Finding the biaxial strain in the (001) plane that gives Ga4TeSe2S (Cm) its target band gap

The question for Ga4TeSe2S (Cm) is at which biaxial strain in the (001) plane its band gap reaches 0.416 eV, within 0.010 eV. We answer it with PBEsol calculations in GPAW. The geometries were taken as relaxed with rev-vdW-DF2, a different method from the one used for these results. The settings available for runs are -2.4, -1.2, 0, +1.2 and +2.4 %, and only those.

The first run, at 0 %, gives 0.375 eV.

That is too low, and one run does not show which way to move, so the second run goes at -1.2 %. It gives 0.322 eV.

A linear estimate from the last two points puts the target near +0.9 %, so we run the closest setting, +1.2 %, and get 0.421 eV.

That result is within the tolerance, which wraps up the search after three runs.